## A screen of crystals of space group Immm for a chosen volume per atom

The task is to find, among 10 crystals of space group Immm, a crystal with a volume per atom of 18.129 Å³, within 0.500 Å³. Each candidate is calculated in turn with LDA in CP2K. Here are the candidates together with their known mean atomic mass.

```
candidate,mean atomic mass (u)
Ge3SnO8,39
V3B4,28
Al2GaAs3,58
Al2GaN3,28
Mg5Zn2Se7,58
ZrTi2N3,38
TiSi2,35
ZnCd2Br4F2,72
AlGa2N3,35
Cr3B4,28
```

In earlier results for crystals of space group Immm, mean atomic mass and volume per atom mostly rise together: a higher mean atomic mass tends to mean a larger volume per atom.

The search begins with TiSi2, which gives 13.550 Å³. The value falls short, so we look for a higher mean atomic mass. Ge3SnO8 has 39 u and gives 9.739 Å³. The rule of thumb does not hold for Ge3SnO8, whose result moved away from the target. Other factors besides the mean atomic mass matter, so we carry on. Since the result is below the target, we pick a crystal with a higher mean atomic mass, namely Al2GaAs3 (58 u). It gives 17.985 Å³. This crystal is the one we were looking for, and the search stops here.